For CdSn2Te3 (P-3m1), the thickness of a film with (10-10) faces is sought at which the mean nearest-neighbour distance equals 2.934 Å within a tolerance of 0.006 Å. The calculations use PBE in VASP 6.6.1. At settings other than 3.9, 7.8, 11.6 and 15.5 Å, no runs could be done.

Starting at 15.5 Å, one obtains 2.997 Å. The first run was made at one end of the available range of settings, and its value was too high. Only settings on one side therefore remain, and the next run, at 11.6 Å, gives 2.979 Å. Since the result moved toward the target without reaching it, the next run is made further on, at 7.8 Å. It yields 2.934 Å. The result therefore agrees with the target of 2.934 Å within the tolerance, and no further run is needed.